Sought here is the biaxial strain in the (0001) plane that gives TiSi2C3 (P3m1) an effective electron mass of 1.172 mₑ within 0.005 mₑ. The values come from LDA in VASP 6.6.1. At settings other than -2.25, -1.5, -0.75 and 0 %, no runs can be done.

At 0 %, the first run gives 1.066 mₑ.
With the first run at a limit of the range and its value too low, the remaining choices all lie on one side. The run at -1.5 % yields 1.139 mₑ.
By a linear estimate, the target lies at about -2.18 %. Running at the nearest setting, -2.25 %, yields 1.173 mₑ.
This falls within the tolerance, so the search for 1.172 mₑ ends with three runs.